Finding a crystal with a chosen Debye temperature among crystals that contain praseodymium

Which of 8 crystals that contain praseodymium has a Debye temperature of 189 K, within 5 K? We calculate the Debye temperature with MACE-MPA-0 in MACE, one candidate after another.

Each candidate comes with a known mean atomic mass, collected in the table below.

| candidate | structure | mean atomic mass (u) |
|---|---|---|
| PrMg3 | Fm-3m | 53.5 |
| La3PrCl4O4 | I4mm | 63.6 |
| PrB6 | Pm-3m | 29.4 |
| Pr2TiAlO6 | R-3 | 45.3 |
| PrMgCd2 | Heusler | 97.5 |
| PrMg2Cd | Heusler | 75.5 |
| PrCd3 | Fm-3m | 119.5 |
| PrPd2Sb2 | I4/mmm | 119.5 |

For crystals that contain praseodymium, earlier results link a higher mean atomic mass to a mostly lower Debye temperature, and the search relies on this link.

We begin with PrMg3, which gives 307 K. To bring the result down, we take a crystal with a higher mean atomic mass, namely PrMg2Cd at 75.5 u. Its result is 263 K. The result is too high. A higher mean atomic mass points to PrMgCd2, with 97.5 u, and the calculation gives 215 K. The value exceeds the target, so we move to PrCd3, whose mean atomic mass of 119.5 u is higher. It gives 189 K. This crystal is the one the search looks for, so it ends here.